# Setting biaxial strain in the (0001) plane so that MoSe2 (P6_3/mmc) has the wanted band gap

Search over biaxial strain in the (0001) plane for MoSe2 (P6_3/mmc): the band gap should come to 0.65 eV within 0.01 eV. Calculations: LDA, ABINIT. The calculations used structures previously relaxed with PBE+D3(BJ). The available settings are -1.5, 0, +1.5 and +3 %, and no runs can be made at other values.

At 0 % the calculation gives 0.68 eV. The value is above the target, and the direction is not yet known. Second run at -1.5 % gives 0.72 eV. Drawing a straight line through the last two results gives about +1.1 %. +1.5 % is the nearest setting and yields 0.64 eV. This meets the target within the tolerance, and no further runs are needed.